## Setting the mean nearest-neighbour distance of Hf4CN3 (Cmmm) by biaxial strain in the (100) plane

For Hf4CN3 (Cmmm), which biaxial strain in the (100) plane gives a mean nearest-neighbour distance of 2.269 Å within 0.001 Å? Calculations with r2SCAN in VASP answer this. The run grid is fixed at 0, +1, +2 and +3 %. Points between these settings cannot be run.

We begin at 0 % and get 2.259 Å.

It is known that stretching a crystal usually moves its atoms apart. The value is too low, so +1 % is the next setting. It gives 2.269 Å.

The result is close enough to 2.269 Å. The search ends here, after two runs.